Calculations with RPBE in SIESTA 5.4.2 were used to find at which biaxial strain in the (0001) plane the density of In3As2P (P3m1) came to 4.66 g/cm³, within 0.02 g/cm³. Calculations could be carried out only at -1.5, 0, +1.5 and +3 %.

The run at 0 % came first and gave 4.86 g/cm³. The value so far was too high. Since stretching a crystal usually lowers its density, the next run used +3 %, which gave 4.66 g/cm³. With this value inside the tolerance, the search was complete after two runs.